Task: find the biaxial strain in the (001) plane at which the minimum direct gap of ZrTiPb2O6 (P4mm) reaches 2.28 eV, within 0.03 eV. Each run calculates the minimum direct gap with PBEsol in CP2K. Calculations can be run at -3, -2, -1 and 0 % and at no other settings.

Run 1 at 0 %: 1.92 eV. Result of the first run, at the edge of the range: too low. The search therefore moves to the only side left and runs −1 %, obtaining 2.07 eV. The last two runs give a linear estimate of about −2.4 %, so the next run is at −2 %, the nearest available setting. It gives 2.28 eV. Result at −2 %: 2.28 eV. This meets the target, and the search ends after three runs.